The task: find the pressure that gives Ta3NbSi4 (Pmmm) a mean nearest-neighbour distance of 2.5376 Å, within 0.0060 Å. We use r2SCAN in VASP 6.6.1. Only the settings 0, 5, 10 and 20 GPa are available for a run, and the search stays within them.

We start at 0 GPa and obtain 2.5859 Å.

The current result is too high. Since pressure usually brings the atoms closer together, the next run moves to 10 GPa, which gives 2.5527 Å.

The last step goes the right way but not far enough, so we move on to 20 GPa. It gives 2.5244 Å.

The target of 2.5376 Å lies between the results for 10 GPa and 20 GPa, two neighbouring settings, but neither result falls within the tolerance. The closest is 20 GPa, with 2.5244 Å. A straight line between the two results reaches the target at about 15.3 GPa.